I search 10 crystals of four elements for a Debye temperature of 299.4 K, within 10.0 K, calculating each candidate in turn with MACE-MPA-0+D3(BJ) in MACE 0.3.16. The mean nearest-neighbour distance of each candidate is known from earlier calculations and is listed below.

| candidate | structure | mean nearest-neighbour distance (Å) |
|---|---|---|
| Ba2ZrPbO6 | P4/mmm | 2.2939 |
| AlGa2AsP2 | P3m1 | 2.3679 |
| AlGa3InN5 | P2/m | 2.1138 |
| Bi4Se3SCl4 | Pm | 2.8163 |
| Sr3HfGeO7 | I4mm | 2.1042 |
| Hf2AsClO2 | P2_1 | 2.2436 |
| In2CdSeS3 | P1 | 2.5104 |
| AlGa5In2O12 | P1 | 1.8943 |
| HfAl2PbO6 | P4/mmm | 1.9901 |
| Al3AsP2O12 | C2 | 1.6190 |

The choice follows what earlier results show for crystals of four elements, namely that the Debye temperature tends to fall as the mean nearest-neighbour distance rises.

First I calculate Bi4Se3SCl4 and get 142.3 K.

That is too low, so I take a crystal with a smaller mean nearest-neighbour distance next: In2CdSeS3, whose mean nearest-neighbour distance is 2.5104 Å. It gives 218.2 K.

From the last two results, a linear estimate puts the target at a mean nearest-neighbour distance of about 2.1831 Å. Among the remaining crystals, Hf2AsClO2 is closest with 2.2436 Å. It gives 301.8 K.

This is the crystal I was looking for, so the search ends here.